For BN (zinc blende), the question is which pressure gives an elastic constant C11 of 819.2 GPa, with a tolerance of 2.0 GPa. The runs use PBEsol in Quantum ESPRESSO. Calculations are available only at 0, 2, 4, 6 and 8 GPa.

The first run, at 4 GPa, gives 810.7 GPa. Too low so far. A second run at 0 GPa is needed to see which way to go, and it gives 792.2 GPa. On a straight line through the last two runs, the target falls at roughly 5.8 GPa. The next run is therefore at 6 GPa, which gives 819.8 GPa. The result is within the tolerance, and with that the search is complete after three runs.